Search among crystals of space group P-3m1 for a specified Young's modulus

The aim is to identify, among 12 crystals of space group P-3m1, one whose Young's modulus equals 113.52 GPa within 9.00 GPa. Each candidate is calculated separately in UPET 0.3.1 using PET-OMat-S.

Earlier calculations provide the formation energy for every candidate, as given in the following table.

<table>
<tr><th>candidate</th><th>formation energy (eV/atom)</th></tr>
<tr><td>Ta2Nb3Mo</td><td>-0.025</td></tr>
<tr><td>Al6Co2Ni</td><td>-0.348</td></tr>
<tr><td>HgPd2Se3</td><td>-0.315</td></tr>
<tr><td>VMo3N4</td><td>-0.659</td></tr>
<tr><td>SnPb2S3</td><td>-0.508</td></tr>
<tr><td>YAlN2</td><td>-1.268</td></tr>
<tr><td>NiPd5Te6</td><td>-0.335</td></tr>
<tr><td>In2CuAu</td><td>-0.124</td></tr>
<tr><td>Zr3Al2W3C4</td><td>-0.433</td></tr>
<tr><td>Al2PdSi2</td><td>-0.074</td></tr>
<tr><td>Fe3Co4Ni2Sn3</td><td>-0.018</td></tr>
<tr><td>MnCdTe2</td><td>-0.180</td></tr>
</table>

For crystals of space group P-3m1, previous results show a tendency for the Young's modulus to be lower where the formation energy is higher. This is used to guide the search. NiPd5Te6 is taken as the starting candidate, and its Young's modulus is found to be 58.94 GPa. Too low. The search turns to Zr3Al2W3C4, whose formation energy of -0.433 eV/atom is lower, and finds 272.05 GPa. Linear estimation from the two latest results points to a formation energy near -0.360 eV/atom. The remaining candidate closest to this is Al6Co2Ni (-0.348 eV/atom), for which the result is 113.59 GPa. This lies within the tolerance around the target of 113.52 GPa, so this crystal is the one sought. The search required three runs.